We determine the pressure at which the mean nearest-neighbour distance of Sn3PbTe4 (Pm-3m) reaches 3.130 Å to within 0.006 Å, using HSE06 calculations performed with VASP. Runs could be performed exclusively at 0, 1.5, 3 and 6 GPa, and no intermediate settings were considered.

At 1.5 GPa, the first result is 3.164 Å. The current value is too high. As pressure usually brings the atoms closer together, the appropriate next setting is 6 GPa, for which the calculation returned 3.085 Å. A straight line through the last two runs reaches the target at approximately 3.4 GPa. The nearest available setting, 3 GPa, gives 3.134 Å. This value lies within the tolerance, and the search therefore ends after three runs.